Calculations with HSE06@PBE in GPAW were used to find, among 14 crystals that contain gallium, one whose band gap is 3.892 eV, within 0.200 eV. One candidate was calculated at a time. The calculations were done on structures that had previously been relaxed with PBEsol. Known values of the mean atomic mass for all candidates are listed below.

```
candidate	structure	mean atomic mass (u)
GaPO4	P3_121	27.4
AlGa2N3	Imm2	34.7
GaAlN2	P-6m2	31.2
AlGa2P3	P6_3mc	43.2
Al2GaBP4	Cm	32.3
Zn2Ga2O5	P6_3/mmc	38.9
LaGaO3	R-3c	51.3
SrCa2Ga3Ge3H3	R3	49.8
Al2GaSbAs2	Imm2	65.9
Ga3InAs4	Pmm2	78.0
AlGa2InO6	R3	37.7
Ga4N3F3	C2	37.8
AlGa5P4N2	Cm	44.0
AlGa4BN6	Cm	33.4
```

Among crystals that contain gallium, earlier results indicate that the band gap is mostly smaller where the mean atomic mass is higher. This served as a guide in the search. For SrCa2Ga3Ge3H3, the first candidate, the band gap came out as 0.935 eV. Too low, so the search moved to a lower mean atomic mass, choosing GaPO4 at 27.4 u. It gave 6.568 eV. From a straight line through the last two results, a mean atomic mass of about 38.0 u would be needed. Ga4N3F3, with 37.8 u, is the closest of those left and gave 2.586 eV. By a linear estimate through the last two results, the target lies at a mean atomic mass of about 34.4 u. Among the remaining candidates, AlGa2N3 is closest, at 34.7 u, and gave 3.779 eV. This lies within the tolerance, and the search was stopped after four runs, with this crystal as the result.